The aim is to find the biaxial strain in the (001) plane at which MgSn3O4 (Amm2) attains a band gap of 0.843 eV, to within 0.008 eV. Calculations with PBE+D3(BJ) in VASP 6.6.1 provide the answer. We restrict the runs to -0.8, 0, +0.8 and +1.6 %, and no intermediate settings are computed.

At 0 %, the first calculation yields 0.891 eV.

We need a second point to find the direction, as the result is too high. At +1.6 %, the calculation yields 1.003 eV.

A linear estimate places the target at about −0.69 %. Taking the nearest available setting, −0.8 %, we obtain 0.837 eV.

With this result inside the tolerance, the search concludes.